At which biaxial strain in the (0001) plane does Cd2SeS (P3m1) have a volume per atom of 24.5 Å³, within 0.1 Å³? This is determined with Stillinger-Weber calculations in LAMMPS. Calculations can be set up at -4.5, -3, -1.5 and 0 % and at no other settings.

Run 1 is at -1.5 %: 25.7 Å³. The current value is too high, and stretching a crystal usually gives it more volume. The search therefore moves to -4.5 %. The result there is 24.5 Å³. At -4.5 %, with 24.5 Å³, the target of 24.5 Å³ is met. The search took two runs.